Among 15 crystals that contain zirconium, one is to be found whose maximum zone-centre phonon frequency without LO shift equals 565.34 cm⁻¹ within a tolerance of 30.00 cm⁻¹. The candidates are calculated one after another, with PET-OMAD-S in UPET 0.3.1. For all candidates, the mean atomic mass is known in advance. The values are as follows.

```
candidate,mean atomic mass (u)
ZrRu (CsCl type),96
ZrCO4 (I4_1/amd),28
ZrGeN2 (P-6m2),48
ZrSiGe4N8 (R3m),37
Zr4AlGe (P-6m2),77
Zr2Hf3N5 (Immm),79
ZrHfO4 (I4_1/a),56
Zr4Bi4C (I4/mmm),135
Zr4C3O (Cmmm),52
Zr3Hf3SiC2N3 (Cm),75
Zr5SiN8 (F-43m),43
ZrTi3Si2Ge2 (Pm),55
ZrHfN2 (Pmmn),74
Zr4P4C (I4/mmm),56
ZrHf2N2 (R-3m),95
```

For crystals that contain zirconium, earlier results indicate that the maximum zone-centre phonon frequency without LO shift is mostly lower where the mean atomic mass is higher. This trend is used in choosing the next candidate. The first candidate chosen is ZrSiGe4N8. Its maximum zone-centre phonon frequency without LO shift is calculated as 944.51 cm⁻¹. Since the result exceeds the target, the next candidate should have a higher mean atomic mass. Zr2Hf3N5 is chosen (79 u), and 561.38 cm⁻¹ is obtained. The search is concluded here, as this crystal gives the required value.